Finding the pressure that gives Y2PF3 (Cmmm) a target lattice parameter c

The lattice parameter c of Y2PF3 (Cmmm) should come to 3.94 Å, within 0.01 Å. I search over the pressure, with PBEsol in VASP. The available settings are 0, 2, 4 and 6 GPa, and nothing in between.

Starting point 0 GPa. Result: 4.15 Å. Current result: too high. Because pressure usually shortens the lattice parameters, the next setting is 2 GPa. It gives 4.08 Å.

From a straight line through the last two runs: about 6.0 GPa. Next run at 6 GPa, the closest I can use. Result: 3.94 Å. This is close enough to 3.94 Å. The search ends after three runs.